Calculations with SOGGA in VASP are used to find the biaxial strain in the (0001) plane at which Sc6AsN5 (P31m) has a mean nearest-neighbour distance of 2.126 Å, to within 0.001 Å. No settings other than -0.5, 0, +0.5 and +1 % were considered in the runs.

A first run at 0 % gives 2.122 Å. The result is too low, and stretching a crystal usually moves its atoms apart. The next setting is therefore +1 %, for which 2.131 Å is obtained.

A linear estimate from the last two runs places the target at about +0.44 %, so the nearest available setting, +0.5 %, is used. It gives 2.126 Å. This is within the tolerance, and the search is ended.